## Screening films that contain arsenic by surface energy

We look for a crystal among 12 films that contain arsenic whose surface energy is 0.87 J/m², within 0.03 J/m². The surface energy is calculated with PBEsol, using VASP 6.6.1, for one candidate after the other.

The table below collects the mean nearest-neighbour distance of the candidates, taken from earlier calculations.

```
candidate,crystal structure,film,mean nearest-neighbour distance (Å)
LuNi4As2(001),P4_2/mnm,5.6 Å,2.375
AlGa3AsP3(11-20),R3m,9.7 Å,2.350
AlGaSbAs(11-20),R3m,8.4 Å,2.503
Al5SbAs3P(010),Cm,8.1 Å,2.425
Ca2Si2As3Br3(010),Cm,8.2 Å,2.475
AgAsO2(001),C2,6.3 Å,1.898
AlInAs2(11-20),P3m1,16.6 Å,2.495
AlGa2Sb2As(100),I-4m2,5.3 Å,2.726
Cd2AsCl(11-20),P3m1,4.4 Å,2.526
Al4InAs3P2(11-20),R3m,4.0 Å,2.368
AlInAsP(100),Pmn2_1,10.2 Å,2.417
ZnSiBiAs(11-20),R3m,6.2 Å,2.441
```

Earlier results for films that contain arsenic show that those with a larger mean nearest-neighbour distance mostly have a lower surface energy. We use this to guide the choice of the next candidate. We begin with Al4InAs3P2(11-20). Its surface energy comes out as 0.64 J/m². Too low. The next choice is AlGa3AsP3(11-20), with a smaller mean nearest-neighbour distance of 2.350 Å, and it yields 0.85 J/m². With a result this close to 0.87 J/m², this crystal is the answer, found after two runs.